At which pressure does the maximum zone-centre phonon frequency without LO shift of Mg2Sn (antifluorite) come to 219.4 cm⁻¹, within 1.0 cm⁻¹? We find out with PBEsol in VASP. Only a fixed set of settings is available: 0, 1, 2 and 3 GPa.

Run one uses 0 GPa and yields 216.0 cm⁻¹.

With the first run placed at the extreme end of the range and its result too low, the search could only move in one direction. 1 GPa was therefore tried next, giving 223.3 cm⁻¹. No setting meets the target of 219.4 cm⁻¹. The settings 0 GPa and 1 GPa are neighbours, and the target lies between their results. Neither result falls within the tolerance. The closest is 0 GPa, with 216.0 cm⁻¹. A straight line between the two results reaches 219.4 cm⁻¹ at about 0.5 GPa.